Using MACE-MPA-0 in MACE, I looked for the biaxial strain in the (001) plane at which the strain normal to the plane of Mg2ScTa (Pmm2) equals 1.040 % to within 0.200 %. I could only run the calculations at -2, -1, +1 and +2 %, so the answer has to come from those settings.

The first calculation, at -2 %, comes out at 2.202 %. So far the value was too high. It is well established that a crystal that is stretched in a plane usually gets thinner across it, so the next setting to try was -1 %, and it gave 1.054 %. Since this is within the tolerance, there was no need for another run.